At what biaxial strain in the (001) plane does the strain normal to the plane of CsCdF3 (cubic perovskite) reach 1.3 %, to within 0.2 %? We answer this with SevenNet-0 calculations in SevenNet 0.13.0. Calculations are available only at -2, -1, +1 and +2 %, so the answer has to be one of these settings.

The first run, at -1 %, gives 0.8 %. At present the result is too low. We know that a crystal that is stretched in a plane usually gets thinner across it, and this points towards -2 %. That setting gives 1.6 %. Here the search finds no suitable setting. 1.3 % falls between the results of -2 % and -1 %, two neighbouring settings, and both lie outside the tolerance. The closest result is that of -2 %, namely 1.6 %, and a linear interpolation suggests -1.6 %.